**ZnS (zinc blende): thickness of a film with (110) faces required for a target electron affinity**

Runs with r2SCAN in VASP are used to locate the thickness of a film with (110) faces at which the electron affinity of ZnS (zinc blende) equals 3.109 eV, within 0.020 eV. Geometries come from an earlier relaxation with PBE. Only the following settings are open for runs: 3.9, 5.8, 7.7 and 9.6 Å.

Initial setting 5.8 Å. Result: 3.389 eV. Above target. To find the direction, a second run at 3.9 Å: 3.104 eV. That meets the target 3.109 eV within tolerance. Search stopped after two runs.